The task was to find the pressure at which the lattice parameter c of TaNb3O8 (C2/m) reached 4.8434 Å, within 0.0100 Å. This was answered with calculations using MACE-MPA-0 in MACE 0.3.16. Runs were limited to 0, 5, 10 and 15 GPa, and the answer was sought among these settings only.

We started at 15 GPa, which gave 4.7707 Å.

So far the value had been too low. It is established that pressure usually shortens the lattice parameters, so 5 GPa was chosen for the next run, and it gave 4.9305 Å.

A linear estimate from the last two runs put the target at about 10.5 GPa, so we ran at 10 GPa, the closest setting available. It gave 4.8400 Å.

This was within the tolerance, and the search ended there.